This entry searches 11 crystals of three elements for an effective electron mass of 0.19 mₑ, within 0.01 mₑ. Each candidate is calculated in turn with LDA in PySCF. r2SCAN was used for the preceding structure relaxation. The minimum direct gaps of the candidates come from earlier calculations. They are as follows.

| candidate | structure | minimum direct gap (eV) |
|---|---|---|
| NbTlPt | half-Heusler | 0.72 |
| HfPdGe | half-Heusler | 1.46 |
| CdPbTe2 | P3m1 | 1.21 |
| SrCa2S3 | P-3m1 | 3.09 |
| TaIrGe | half-Heusler | 1.77 |
| CdPbS2 | P3m1 | 1.67 |
| RbPbBr3 | cubic perovskite | 1.39 |
| LiAlS2 | P6_3/mmc | 2.23 |
| HfRhP | half-Heusler | 0.81 |
| ZrSO | half-Heusler | 1.43 |
| SrCa2Se3 | P-3m1 | 2.73 |

Within crystals of three elements, the effective electron mass is mostly larger where the minimum direct gap is larger. Earlier results show this trend. It guides which candidate comes next.

The first candidate is TaIrGe. Its effective electron mass comes out at 0.27 mₑ.

The result is above the target. The next candidate should have a smaller minimum direct gap. RbPbBr3, at 1.39 eV, gives 0.18 mₑ.

That is close enough to 0.19 mₑ. This crystal is the one looked for.